The question considered here is which strain along [0001] under uniaxial stress brings the minimum optical phonon frequency of HfB2 (P6/mmm) to 221.1 cm⁻¹, to within 0.5 cm⁻¹. It is answered by calculations in the chgnet package with CHGNet 0.3.0. Runs were possible at 0, +1, +2 and +3 % only, and the discussion below is confined to these settings.

Beginning at +2 %, the first run returns 222.6 cm⁻¹.

The value lies above the target. To establish the direction of the dependence, the calculation is repeated at 0 %, where the result is 231.7 cm⁻¹.

Because the direction of the last step was wrong, the following run is placed at +3 %, on the other side, and yields 221.3 cm⁻¹.

This lies within the tolerance, and the search therefore ends after three runs.